**How to screen crystals of space group I4/mmm for a target bulk modulus**

Here we look for a crystal with a bulk modulus of 159.9 GPa, within 3.0 GPa, among 10 crystals of space group I4/mmm. One candidate at a time is calculated with rigid-ion Morse using LAMMPS. From earlier calculations we already know the mean nearest-neighbour distance of each candidate. The table lists them.

| candidate | mean nearest-neighbour distance (Å) |
|---|---|
| Mg4ZnO5 | 2.102 |
| Sr3Al2O6 | 2.033 |
| Ca4ZnO5 | 2.268 |
| Ba2ZrO4 | 2.265 |
| Ba2SnO4 | 2.242 |
| Mg4MnO5 | 2.113 |
| Ba2SrCaSn4O12 | 2.201 |
| Mg5Zn2O7 | 2.098 |
| Ba3Sn2O7 | 2.236 |
| Ba2TiO4 | 2.195 |

Since earlier results for crystals of space group I4/mmm show that a larger mean nearest-neighbour distance mostly comes with a lower bulk modulus, the mean nearest-neighbour distance gives us a hint about where to look. Starting with Ba2ZrO4, the calculation yields 111.2 GPa. This is too low, so a crystal with a smaller mean nearest-neighbour distance is taken next: Mg4MnO5, with 2.113 Å. It gives 158.4 GPa. This is the crystal we were looking for, so the search is finished.